# A target maximum zone-centre phonon frequency without LO shift: choosing among crystals of space group R3 that contain oxygen

Suppose we need a maximum zone-centre phonon frequency without LO shift of 728 cm⁻¹, within 7 cm⁻¹, and have 11 crystals of space group R3 that contain oxygen to choose from. Using MACE-MPA-0+D3(BJ) in MACE 0.3.16, we calculate the maximum zone-centre phonon frequency without LO shift of one candidate after another.

Each candidate's mean nearest-neighbour distance is known from earlier calculations and is shown below.

\begin{tabular}{lr}
\hline
candidate & mean nearest-neighbour distance (Å) \\
\hline
Mg2GeSnO6 & 1.962 \\
ZrPbBi2O6 & 2.214 \\
GdAl2GaO6 & 1.942 \\
MgZnSi2O6 & 1.818 \\
Na2TaNbO6 & 2.019 \\
ScAlGa2O6 & 1.923 \\
SnSb2O6 & 2.048 \\
Mg2SiSnO6 & 1.890 \\
Cd2GeSnO6 & 1.993 \\
Y3GaO6 & 2.104 \\
Mg2SiGeO6 & 1.856 \\
\hline
\end{tabular}

Earlier results for crystals of space group R3 that contain oxygen show that those with a larger mean nearest-neighbour distance mostly have a lower maximum zone-centre phonon frequency without LO shift. We use this to guide the choice. Candidate one is MgZnSi2O6, and its maximum zone-centre phonon frequency without LO shift is 771 cm⁻¹. To come down, we choose ScAlGa2O6, whose mean nearest-neighbour distance is larger, at 1.923 Å. Its result is 684 cm⁻¹. A linear estimate from the last two results points to a mean nearest-neighbour distance near 1.870 Å. The closest remaining candidate is Mg2SiGeO6, at 1.856 Å, which gives 731 cm⁻¹. That is close enough to the target of 728 cm⁻¹, so this crystal is the answer.